We seek, among 11 crystals of two elements, a crystal whose band gap is 3.37 eV to within 0.10 eV. Each candidate is calculated in turn using RPBE in VASP 6.6.1. The crystal structures were relaxed beforehand with r2SCAN.

The mean atomic mass is already known for each candidate:

```json
[
  {"candidate": "BaO2 (Pnma)", "mean atomic mass (u)": 56.4},
  {"candidate": "AlRu (CsCl type)", "mean atomic mass (u)": 64.0},
  {"candidate": "GeO2 (P3_221)", "mean atomic mass (u)": 34.9},
  {"candidate": "Ag3W4 (Fmm2)", "mean atomic mass (u)": 151.3},
  {"candidate": "GeO2 (Pccn)", "mean atomic mass (u)": 34.9},
  {"candidate": "Au3Pt (Cu3Au type)", "mean atomic mass (u)": 196.5},
  {"candidate": "BN (wurtzite)", "mean atomic mass (u)": 12.4},
  {"candidate": "GeO2 (fluorite)", "mean atomic mass (u)": 34.9},
  {"candidate": "TiRu (CsCl type)", "mean atomic mass (u)": 74.5},
  {"candidate": "GeO2 (P6_222)", "mean atomic mass (u)": 34.9},
  {"candidate": "SiGe (wurtzite)", "mean atomic mass (u)": 50.4}
]
```

Earlier results for crystals of two elements show that those with a higher mean atomic mass mostly have a smaller band gap. This guides the choice of the next candidate.

For TiRu, the first candidate, the calculation gives 0.00 eV. The result falls short of the target. We therefore choose BN, whose mean atomic mass is lower (12.4 u), and obtain 5.26 eV. The result exceeds the target. We therefore choose AlRu, whose mean atomic mass is higher (64.0 u), and obtain 0.00 eV. This is too low, so a crystal with a lower mean atomic mass is tried next: GeO2 (Pccn), whose mean atomic mass is 34.9 u. It gives 3.45 eV. The result meets the target of 3.37 eV, so this is the crystal that was looked for.